On the biaxial strain in the (001) plane needed for a given mean nearest-neighbour distance in Cs2AgBiCl6 (Fm-3m)

To find the biaxial strain in the (001) plane that brings the mean nearest-neighbour distance of Cs2AgBiCl6 (Fm-3m) to 2.9204 Å within 0.0030 Å, runs with r2SCAN in VASP 6.6.1 are made at several settings. Runs could be performed at -2.25, -1.5, -0.75 and 0 % and at no other settings.

At -1.5 %, the first run yields 2.8792 Å.

Here the value was too low, and stretching a crystal usually moves its atoms apart. The next setting chosen on that basis was 0 %, giving 2.9208 Å.

The result falls within the tolerance, which concluded the search.